Selecting crystals of space group R3m that contain selenium by density

Among 14 crystals of space group R3m that contain selenium, the one sought has a density of 5.6 g/cm³, allowing 0.1 g/cm³. Its density is obtained candidate by candidate with PBEsol in SIESTA 5.4.2.

Each candidate's mean atomic mass, known beforehand, is given in the following table.

```
candidate     mean atomic mass (u)
Cd2Cu3Se2S3                   67.0
Cu3AsSe3S                     66.8
Sn4TeSeS6                     72.8
Cd5Te4Se                     115.1
Zn4CdSeS4                     58.1
Zn3Cd2Te3Se2                  96.2
MgHgTeSe                     107.9
Mg2Zn3SeS4                    45.2
Mg2Hg3SeS4                    85.8
NaYTeSe                       79.6
Mg2Cd3SeS4                    59.3
Mg4TeSeS2                     46.0
NbAu3Te3Se                   143.2
ZnHgSeS                       94.3
```

The choice is guided by earlier results for crystals of space group R3m that contain selenium: those with a higher mean atomic mass mostly have a higher density. Starting with ZnHgSeS gives 6.4 g/cm³. With the result too high, NaYTeSe is chosen for its lower mean atomic mass of 79.6 u. It returns 4.8 g/cm³. The last two points, taken on a straight line, suggest a mean atomic mass of about 86.9 u. The best remaining match is Mg2Hg3SeS4, with 85.8 u, and its result is 5.6 g/cm³. This crystal matches the target of 5.6 g/cm³ and is the one that was looked for. The search ends after three runs.